Which strain along [001] under uniaxial stress gives Mg2SiO4 (spinel) a band gap of 6.13 eV, to within 0.01 eV? LAK runs in VASP settle this. Relaxation of the structures was done first, with PBEsol. The accessible settings are limited to 0, +0.8, +1.6 and +2.4 %.

The first run, at +0.8 %, gives 6.11 eV. Since the value is too low and the direction is not yet known, the next run is at 0 %. It gives 6.17 eV. No setting meets the target. 0 % and +0.8 % are neighbours whose results bracket 6.13 eV, but neither lies within the tolerance. The closer is +0.8 %, with 6.11 eV. A straight line between the two reaches 6.13 eV at about +0.53 %.